Among 12 crystals of space group P3m1, I searched for the one whose minimum direct gap is 5.5 eV, with a tolerance of 0.1 eV. I calculated the minimum direct gap for each candidate in turn using G0W0@PBE in VASP. The crystal structures used here had already been relaxed with PBEsol.

For every candidate the mean atomic mass was known beforehand, as shown in the table.

```
candidate,mean atomic mass (u)
Zn4SeS3,54.6
NaSbTeSe,87.8
Sc2GaBN4,28.3
AlBPN,20.7
Mg2SeS,39.9
Ca2AsCl,47.6
LiAgB2H8,12.0
MgZnHgS3,64.4
Y3AlN4,43.7
ScAlAs2,55.4
CaMg2BiAs,74.5
TiGeC2,36.1
```

Among crystals of space group P3m1, a higher mean atomic mass mostly goes with a smaller minimum direct gap, according to earlier results. This helped me decide which candidate to try.

1. The search started with AlBPN, whose minimum direct gap turned out to be 2.4 eV.
2. This was too low, so I chose a crystal with a lower mean atomic mass next: LiAgB2H8, whose mean atomic mass is 12.0 u. It gave 5.5 eV.

This crystal matches the target of 5.5 eV within the tolerance, which ended my search.